# Pressure and the lattice parameter c of GaIn3Pt2 (P-4m2)

The aim of this series of runs is to find the pressure at which the lattice parameter c of GaIn3Pt2 (P-4m2) reaches 6.362 Å, within 0.005 Å. Each run is a PBE calculation in GPAW. Runs can be carried out at 0, 1.5, 3 and 4.5 GPa and at no other settings.

A first calculation at 0 GPa returns 6.393 Å.

The result up to here was too high. Given that pressure usually shortens the lattice parameters, the appropriate next setting was 1.5 GPa, and it gave 6.361 Å. The value of 6.361 Å obtained at 1.5 GPa meets the target, so the search stops here after two runs.